### Finding a target minimum direct gap among crystals that contain carbon

Target: a minimum direct gap of 0.6 eV, within 0.1 eV. Candidates: 8 crystals that contain carbon. Method: PBEsol+SOC in GPAW 26.7.0, one calculation at a time. The crystal structures were relaxed beforehand with a different method, PBE.

For each candidate the mean atomic mass is available in advance:

| candidate | structure | mean atomic mass (u) |
|---|---|---|
| TiSiC2 | P3m1 | 24.99 |
| ZrSiC2 | P3m1 | 35.83 |
| SnC | P6_3mc | 65.36 |
| SnC | zinc blende | 65.36 |
| ZrSiC2 | R3m | 35.83 |
| SiC | P6_3mc | 20.05 |
| SiC | zinc blende | 20.05 |
| HfSiC2 | P3m1 | 57.65 |

Among crystals that contain carbon, earlier results link the two properties. When the mean atomic mass is higher, the minimum direct gap is mostly smaller. The choice follows this.

Start with HfSiC2. Result: 1.1 eV. The result is above the target. So the next pick is SnC (P6_3mc), with a higher mean atomic mass of 65.36 u. It gives 0.7 eV. The tolerance is met, so this is the crystal we wanted.